The biaxial strain in the (010) plane required for a prescribed density in MgTiGeO5 (Amm2)

The aim is to find the biaxial strain in the (010) plane at which the density of MgTiGeO5 (Amm2) equals 4.11 g/cm³ to within 0.01 g/cm³. I use PBEsol calculations carried out with the unnamed plane-wave code. The settings available to me were -1.2, 0, +1.2 and +2.4 %, and I have no results in between.

I start at 0 % and obtain 4.22 g/cm³.

At this point my result was too high. It is known that stretching a crystal usually lowers its density, so the next setting I chose was +2.4 %, and it yielded 4.12 g/cm³.

This is close enough to 4.11 g/cm³ to meet the tolerance, and I stopped there.